The band gap of AlCuO2 (P6_3/mmc) depends on the biaxial strain in the (0001) plane. Using G0W0@PBE in VASP, we search for the setting that brings it to 2.998 eV, within 0.008 eV. The geometries entering these calculations come from an earlier relaxation with PBEsol. The setup permits calculations at -1.2, 0, +1.2 and +2.4 %, and no other values can be chosen.

We begin at +2.4 % and obtain 3.122 eV. An initial value above the target, obtained at the limit of the range, left settings on only one side to try. Next was 0 %: 2.994 eV. This agrees with the target of 2.998 eV within the tolerance, which concludes the search after two runs.